### Which biaxial strain in the (0001) plane gives Mn3Sn (P6_3/mmc) the wanted mean nearest-neighbour distance

I looked for the biaxial strain in the (0001) plane that gives Mn3Sn (P6_3/mmc) a mean nearest-neighbour distance of 2.5130 Å, allowing 0.0020 Å either way. The calculations use PBEsol in the unnamed code. The available runs cover -0.8, 0, +0.8 and +1.6 % and nothing in between.

The run at 0 % comes out at 2.4940 Å. At this point the value was too low, and it is known that stretching a crystal usually moves its atoms apart. Following that, I tried +1.6 %, which gave 2.5141 Å.

That is within the tolerance, so I ended the search here after two runs. An interpolation between the runs puts exactly 2.5130 Å at about +1.512 %.